## Going through crystals of three elements to hit a chosen band gap

The question is which of 14 crystals of three elements reaches a band gap of 3.5 eV, give or take 0.2 eV. Each candidate gets its own LDA calculation in VASP.

Here is the formation energy of each candidate, from earlier calculations:

```json
[
  {"candidate": "ScAuO2", "structure": "P6_3/mmc", "formation energy (eV/atom)": -2.524},
  {"candidate": "Si2GeN4", "structure": "P2_1/m", "formation energy (eV/atom)": -1.101},
  {"candidate": "InNiAu", "structure": "P3m1", "formation energy (eV/atom)": -0.091},
  {"candidate": "NbAgN2", "structure": "R-3m", "formation energy (eV/atom)": -0.623},
  {"candidate": "LaScO3", "structure": "P3m1", "formation energy (eV/atom)": -3.734},
  {"candidate": "In2TeS", "structure": "Amm2", "formation energy (eV/atom)": -0.348},
  {"candidate": "PdPt3Si4", "structure": "Pm", "formation energy (eV/atom)": -0.715},
  {"candidate": "RbMnF3", "structure": "cubic perovskite", "formation energy (eV/atom)": -2.633},
  {"candidate": "MgZnCu", "structure": "Imma", "formation energy (eV/atom)": -0.215},
  {"candidate": "MoTeSe", "structure": "R3m", "formation energy (eV/atom)": -0.483},
  {"candidate": "AlInS3", "structure": "P6_3/mmc", "formation energy (eV/atom)": -0.866},
  {"candidate": "Li6ZnCl8", "structure": "Fm-3m", "formation energy (eV/atom)": -1.881},
  {"candidate": "CoPtSi4", "structure": "P4/mmm", "formation energy (eV/atom)": -0.571},
  {"candidate": "In6AsP5", "structure": "P-4m2", "formation energy (eV/atom)": -0.212}
]
```

Earlier results for crystals of three elements show that those with a higher formation energy mostly have a smaller band gap. We can use that to guide the choice. Our first calculation is for NbAgN2, and it gives 0.6 eV. Too low. Next is RbMnF3, whose formation energy is lower at -2.633 eV/atom, and it gives 2.2 eV. Since the result is below the target, we pick LaScO3 with its lower formation energy of -3.734 eV/atom. That gives 3.5 eV. This one meets the target of 3.5 eV within the tolerance, which makes it the crystal we were after.